Adjustment of biaxial strain in the (001) plane to obtain a prescribed strain normal to the plane for Al3InBi3As (Cm)

For Al3InBi3As (Cm), the biaxial strain in the (001) plane is varied until the strain normal to the plane comes within 0.20 % of 1.03 %, with each setting calculated in VASP at the r2SCAN level. Runs are restricted to the settings -2.4, -1.2, +1.2 and +2.4 %.

The initial setting is +2.4 %, for which the calculation gives -2.01 %.

The next setting is +1.2 %, since the value so far is too low and a crystal that is stretched in a plane usually gets thinner across it. The run with +1.2 % returns -0.99 %.

From a linear estimate based on the last two results, the target is expected near -1.2 %. The closest setting that can be used is -1.2 %, where 1.00 % is obtained.

This result is accepted as within the tolerance, and the search is concluded.